Sought is a crystal among 11 crystals of space group R3 whose transverse speed of sound lies within 0.10 km/s of 3.46 km/s. Calculations use PET-OMat-S in UPET, one candidate after another.

Given data: the volume per atom of every candidate, taken from earlier calculations.

\begin{tabular}{lr}
\hline
candidate & volume per atom (Å³) \\
\hline
VZn2BO6 & 10.04 \\
Al2Ga3InN6 & 11.99 \\
LiNbTeO6 & 11.86 \\
ScGaBi2O6 & 13.30 \\
Nb2V3WC3 & 12.31 \\
Sc3AlGa4S12 & 19.81 \\
Mg2ZrVS6 & 19.96 \\
WGe3Pb3O12 & 18.12 \\
Ru4Si3Ge & 13.61 \\
Ag6WSiO8 & 15.96 \\
Li2TaPO6 & 9.09 \\
\hline
\end{tabular}

Earlier results for crystals of space group R3 show that those with a larger volume per atom mostly have a lower transverse speed of sound. This guides the choice of the next candidate.

The first candidate is LiNbTeO6, with a transverse speed of sound of 4.23 km/s. Since the value is too high, the search moves to a larger volume per atom. The choice is Ru4Si3Ge (13.61 Å³), which gives 3.12 km/s. The straight line through the last two points meets the target at a volume per atom near 13.07 Å³. The candidate closest to this is ScGaBi2O6 (13.30 Å³): 2.36 km/s. The result for ScGaBi2O6 moved away from the target, against the rule of thumb, so volume per atom is not all that counts. The search continues. Since the value is too low, the search moves to a smaller volume per atom. The choice is Al2Ga3InN6 (11.99 Å³), which gives 4.37 km/s. From the last two results, a linear estimate points to a volume per atom of about 12.58 Å³. Of the remaining crystals, Nb2V3WC3, at 12.31 Å³, is nearest. It gives 3.41 km/s. This is the crystal that was looked for, so the search ends here.